Search over the thickness of a film with (110) faces for ZnS (zinc blende), target minimum direct gap 2.83 eV, tolerance 0.02 eV. Method PBE, program VASP 6.6.1. Settings that can be run are limited to 3.8, 5.8, 7.7 and 9.6 Å.

Initial setting 7.7 Å. Result: 2.42 eV. With the value too low and only one run so far, the next run is at 5.8 Å. It gives 2.43 eV. Still short of the target. Next run further on, at 3.8 Å: 2.83 eV. That meets the target 2.83 eV within tolerance. Search stopped after three runs.